Selection of a crystal by minimum direct gap from crystals that contain sulfur

We screen 8 crystals that contain sulfur for a minimum direct gap of 1.6 eV, within 0.1 eV, calculating one candidate after another with PBEsol+D3 in SIESTA.

The volume per atom of each candidate is known from earlier calculations:

```
candidate	structure	volume per atom (Å³)
BiSCl	Pnma	23.93
Li2CdSnS4	I-42m	21.68
BiSBr	Pnma	25.36
MgCdS2	R3m	23.47
BiSI	Pnma	28.31
Al4Te2SeS	P3m1	26.69
In4Se3S	R3m	28.03
Cd3SeS2	I-4m2	24.82
```

Among crystals that contain sulfur, a larger volume per atom has mostly gone with a smaller minimum direct gap in earlier results. The search uses this as a guide.

Cd3SeS2 comes first and gives 1.0 eV. The result is too low. Next is Li2CdSnS4, whose volume per atom is smaller (21.68 Å³), giving 1.9 eV. A linear estimate from the last two results gives a volume per atom of about 22.73 Å³. The closest remaining candidate, MgCdS2 at 23.47 Å³, yields 2.0 eV. The result for MgCdS2 moved away from the target, against the rule of thumb, so the volume per atom does not decide alone. The search continues. To lower the result, BiSCl is chosen for its larger volume per atom of 23.93 Å³. It gives 1.6 eV. This crystal satisfies the target within tolerance and is the one sought.